## Selecting among crystals of space group R3 by band gap

Out of 13 crystals of space group R3, one with a band gap of 1.34 eV is wanted, within 0.10 eV. The band gap of each candidate is calculated separately, with LDA in CP2K. The following table gives the mean nearest-neighbour distance of the candidates, based on earlier calculations.

\begin{tabular}{lr}
\hline
candidate & mean nearest-neighbour distance (Å) \\
\hline
Si13C & 2.17 \\
CoNi3Si4 & 2.31 \\
Al2GaInS6 & 2.38 \\
Ni3P3TeCl3 & 2.22 \\
AlGa3O6 & 1.90 \\
Ti2CdSnO6 & 1.95 \\
TiZnCdSnO6 & 1.97 \\
Si7Sn & 2.36 \\
Ni3SO6 & 1.78 \\
Cd2BiSbO6 & 2.09 \\
ZrSi5Ge2C4 & 1.98 \\
AlGa2InSe6 & 2.53 \\
TiCd2SnO6 & 2.00 \\
\hline
\end{tabular}

For crystals of space group R3, earlier results indicate that the band gap is mostly smaller where the mean nearest-neighbour distance is larger. The choice of candidates follows this trend.

First, AlGa2InSe6 is calculated, giving 0.00 eV.

This is too low, so the next candidate has a smaller mean nearest-neighbour distance: Ni3P3TeCl3, whose mean nearest-neighbour distance is 2.22 Å. It gives 0.00 eV.

The result is below the target. We therefore move to a crystal with a smaller mean nearest-neighbour distance, namely Ti2CdSnO6 (1.95 Å), which gives 1.33 eV.

This is the crystal the search was looking for.